In-plane stress of HfSiGe2O8 (Pm) as a function of biaxial strain in the (001) plane

We sought the biaxial strain in the (001) plane at which the in-plane stress of HfSiGe2O8 (Pm) reaches 2.538 GPa within 0.500 GPa, using SevenNet-0 calculations in SevenNet. Calculations are available only at the following settings: -1.6, -0.8, +0.8 and +1.6 %.

The first run, at -1.6 %, gives -5.309 GPa. Because more stretching needs more tensile stress, a value that is too low indicates on which side the target lies. The next run was therefore made at +0.8 % and yielded 2.728 GPa. The tolerance is thus satisfied, and the search terminates after two runs. The exact target of 2.538 GPa corresponds, by interpolation between the runs, to about +0.743 %.